For Hf2Ti3N5 (R-3m), we look for the strain along [0001] under uniaxial stress at which the volume per atom comes to 10.535 Å³ within 0.005 Å³. All runs use PET-OMat-S and are done in UPET 0.3.1. Runs can be done at 0, +0.8, +1.6 and +2.4 %, but not at any setting in between or beyond.

The search begins at 0 %, with a result of 10.465 Å³. The value we have is too low, and we know that stretching a crystal usually gives it more volume. That points us to +1.6 %. This run gives 10.536 Å³. This run at +1.6 %, with 10.536 Å³, is close enough to 10.535 Å³, and the search ends here after two runs. For exactly 10.535 Å³, interpolation between the runs gives a setting of about +1.577 %.